# Bi (R-3m): the pressure for a given Debye temperature

The question is which pressure brings the Debye temperature of Bi (R-3m) to 134 K within 1 K. It is answered by runs with PBEsol in VASP 6.6.1. Results can be obtained at 0, 1, 2 and 4 GPa only.

At 0 GPa, the first calculation gives 124 K. The first run used an end setting. Its result is too low. So the remaining candidates all lie on one side. The run at 1 GPa comes next. It yields 134 K. This is within the tolerance of the target. The search ends with two runs in total.